## Searching among crystals of the Cu3Au type for a prescribed density

The question here is which of 14 crystals of the Cu3Au type has a density of 12.995 g/cm³, within 0.500 g/cm³. The density is calculated with PET-OMat-S in UPET, for one candidate at a time. What is known in advance is the mean atomic mass of each candidate, set out below.

```json
[
  {"candidate": "NbCd3", "mean atomic mass (u)": 107.5},
  {"candidate": "Ag3Ir", "mean atomic mass (u)": 129.0},
  {"candidate": "RuW3", "mean atomic mass (u)": 163.1},
  {"candidate": "ErAl3", "mean atomic mass (u)": 62.1},
  {"candidate": "TaIr3", "mean atomic mass (u)": 189.4},
  {"candidate": "Ce3Sn", "mean atomic mass (u)": 134.8},
  {"candidate": "InNi3", "mean atomic mass (u)": 72.7},
  {"candidate": "LaPt3", "mean atomic mass (u)": 181.0},
  {"candidate": "Ni3Pt", "mean atomic mass (u)": 92.8},
  {"candidate": "Mg3Al", "mean atomic mass (u)": 25.0},
  {"candidate": "ScPt3", "mean atomic mass (u)": 157.5},
  {"candidate": "LiPd3", "mean atomic mass (u)": 81.5},
  {"candidate": "Fe3Si", "mean atomic mass (u)": 48.9},
  {"candidate": "YPt3", "mean atomic mass (u)": 168.5}
]
```

In earlier results for crystals of the Cu3Au type, the mean atomic mass and the density have mostly risen together, so that a higher mean atomic mass points to a higher density. This serves as a guide for the search.

1. A first calculation, for LaPt3, gives 15.841 g/cm³.
2. This is too high, so a crystal with a lower mean atomic mass comes next: ScPt3, whose mean atomic mass is 157.5 u. It gives 16.302 g/cm³.
3. That ScPt3 moves the result away from the target runs against the rule of thumb and indicates that more than the mean atomic mass is involved. The search continues from here. To bring the result down, a crystal with a lower mean atomic mass is chosen, namely Ag3Ir at 129.0 u, and it yields 12.796 g/cm³.

That agrees with 12.995 g/cm³ within the tolerance, so this crystal is the one we were looking for.